# Search among films that contain arsenic for a target minimum direct gap

Which of 8 films that contain arsenic reaches a minimum direct gap of 1.0 eV? A deviation of up to 0.1 eV is accepted. The candidates are calculated one after the other, using PBEsol in Quantum ESPRESSO.

Earlier calculations give the mean nearest-neighbour distance for every candidate. The table lists them.

| candidate | crystal structure | film | mean nearest-neighbour distance (Å) |
|---|---|---|---|
| AlAs(11-20) | wurtzite | 4.0 Å | 2.40 |
| In5As2P3(11-20) | R3m | 4.2 Å | 2.51 |
| In3As2P(11-20) | P3m1 | 6.4 Å | 2.58 |
| GaInSbAs(11-20) | P3m1 | 8.6 Å | 2.53 |
| GaIn4AsP4(010) | Cm | 8.2 Å | 2.46 |
| MgCd2AsP(11-20) | P3m1 | 4.2 Å | 2.60 |
| GaIn2SbAs2(010) | Imm2 | 12.9 Å | 2.55 |
| SrCd2As2(0001) | P-3m1 | 14.7 Å | 2.76 |

The choice of candidates relies on earlier results for films that contain arsenic. There, the minimum direct gap mostly falls as the mean nearest-neighbour distance rises. Those with a larger mean nearest-neighbour distance mostly have a smaller minimum direct gap. AlAs(11-20) is calculated first. It gives 2.1 eV. Too high. The next pick is MgCd2AsP(11-20), whose mean nearest-neighbour distance is larger, at 2.60 Å. It gives 0.9 eV. This crystal is the one sought. The search ends after two runs.